Finding the share of Cd replaced by Hg that gives CdS (rock salt) the wanted refractive index at 193 nm

Using r2SCAN+rVV10 in VASP, I searched for the share of Cd replaced by Hg at which the refractive index at 193 nm of CdS (rock salt) equals 1.553, within a tolerance of 0.030. Runs are possible only at the following settings: 0, 25, 50, 75 and 100 %.

The first run, at 100 %, gave 1.092. 75 % was tried next, because the first run, made at the end of the range of settings, gave a value that was too low and left candidates on one side only. It gave 1.215. The last two runs, joined by a straight line, suggest about 6 %. At 0 %, the nearest setting available, the result was 1.616. With the target between the values at 0 % and 75 %, I chose 50 % in between. It gave 1.333. The results at 0 % and 50 % bracket the target. The next run, at 25 % between them, gave 1.487. The target of 1.553 falls between the results for the neighbouring settings 0 % and 25 %. Since neither result is within the tolerance, no setting qualifies. The best available is 0 %, with 1.616, and a linear estimate between the two results gives about 12 %.